Calculations at the PBEsol level in CP2K are used here to find, one by one, which of 10 films with (001) faces has an ionisation energy of 6.725 eV, within 0.100 eV. As input, the calculations used structures previously relaxed with PBE.

Listed here is band gap for the candidates, as found in earlier calculations.

```
candidate     crystal structure    film  band gap (eV)
HfO2(001)                  Pbca   5.1 Å          3.171
Ba2HfO4(001)             I4/mmm   6.8 Å          2.702
SnSe(001)             rock salt   6.0 Å          0.665
RbBiO2(001)                C2/c  12.6 Å          1.949
ZrHfO4(001)              P2_1/c  10.8 Å          3.520
MgTi2O5(001)               Cmcm   5.1 Å          2.688
NaMgAs(001)              P4/nmm  21.6 Å          0.863
ScAlO3(001)                C2/m  11.5 Å          3.288
SrMoO4(001)              I4_1/a   6.1 Å          3.815
LuTaO4(001)                P2/c   5.2 Å          3.151
```

Earlier results for films with (001) faces show that those with a larger band gap mostly have a higher ionisation energy. This guides the choice among the candidates.

The first candidate is RbBiO2(001), with an ionisation energy of 4.340 eV. Too low. Next is SrMoO4(001), whose band gap of 3.815 eV is larger, with a result of 7.101 eV. From the last two results, a straight line points to a band gap of about 3.561 eV. Closest to that is ZrHfO4(001), with 3.520 eV, which gives 6.671 eV. With 6.671 eV, ZrHfO4(001) meets the target after three runs.